**Finding the biaxial strain in the (0001) plane that gives NbN (WC type) the wanted density**

Using RPBE in SIESTA, we look for the biaxial strain in the (0001) plane at which the density of NbN (WC type) equals 8.36 g/cm³ to within 0.03 g/cm³. Keep in mind that calculations are available only at -4.5, -3, -1.5 and 0 %, so the answer has to be one of these settings.

Starting at 0 %, we find 7.98 g/cm³. So far the result is too low. Recall that stretching a crystal usually lowers its density. Following that, we try −1.5 % next and obtain 8.18 g/cm³. A linear estimate from the last two points puts the target near −2.9 %. We take the closest setting, −3 %, and obtain 8.38 g/cm³. That is close enough to the target of 8.36 g/cm³, and the search ends after three runs.